For CeO2 (fluorite), I want the share of Ce replaced by Hf that puts the volume per atom at 13.8 Å³, within 0.2 Å³. The runs use PBE in CP2K 2026.2. I can give results for 0, 25, 50, 75 and 100 % only, since these are the settings at which runs are possible.

Starting at 25 %, I get 12.9 Å³. The value is too low. With only one run the direction is unknown, so I try 0 % next, which gives 13.7 Å³. With this, the search is done. The result is within the tolerance, and it took two runs.